We vary the strain along [110] under uniaxial stress for Si (diamond). The goal is a transverse strain of -0.22 %, within 0.04 %. The calculations use revTPSS in VASP. Settings in between cannot be run. The allowed settings are -2, -1, +1 and +2 %.

The first setting tried is +2 %. It yields -0.44 %. Our value is too low. It is known that a crystal that is stretched in one direction usually shrinks across it. This points to -1 % as the next setting. With -1 %, the value is 0.22 %. A straight line through the last two runs reaches the target at about +1.0 %. The nearest available setting is +1 %. It gives -0.22 %. The tolerance is met. The search took three runs in total.